# Finding the biaxial strain in the (001) plane that gives YScO3 (P2/m) a chosen volume per atom

At which biaxial strain in the (001) plane does the volume per atom of YScO3 (P2/m) come to 12.749 Å³, within 0.010 Å³? We determine this with PBE in VASP. Calculations are possible at -1, -0.5, 0, +0.5 and +1 % and at no intermediate or further settings.

We start at 0 % and obtain 12.621 Å³. So far the result is too low, and stretching a crystal usually gives it more volume. The search therefore continues with +1 % and obtains 12.744 Å³. With this value inside the tolerance, no further run is needed.